### Looking through crystals of two elements for a given band gap

We search 12 crystals of two elements for a band gap of 0.458 eV, within 0.060 eV, calculating one candidate at a time with PW91 in PySCF. We don't relax the structures in these runs. That step uses PBE, a different method, and happens first. The mean atomic mass is known for each crystal, and we list it below:

```
candidate           mean atomic mass (u)
GeSb (rock salt)                      97
Si5Sn (P31m)                          43
MgSe (rock salt)                      52
ZnTe (NiAs type)                      96
MgTe (rock salt)                      76
CdTe (zinc blende)                   120
BP (zinc blende)                      21
YbO (rock salt)                       95
WMo (Cmmm)                           140
Cs2Te3 (Cmc2_1)                      130
FeTe (NiAs type)                      92
SnC (zinc blende)                     65
```

Earlier results for crystals of two elements show that those with a higher mean atomic mass mostly have a smaller band gap. We use that to pick which candidate to try. The first candidate is MgSe, which gives 1.685 eV. That lands too high. We choose CdTe, which has a higher mean atomic mass of 120 u, and get 0.615 eV. Fitting a straight line to the last two results, we land at a mean atomic mass of roughly 130 u. Among those left, Cs2Te3 is closest with 130 u, and it gives 0.484 eV. Here we find it: this is the crystal we are after.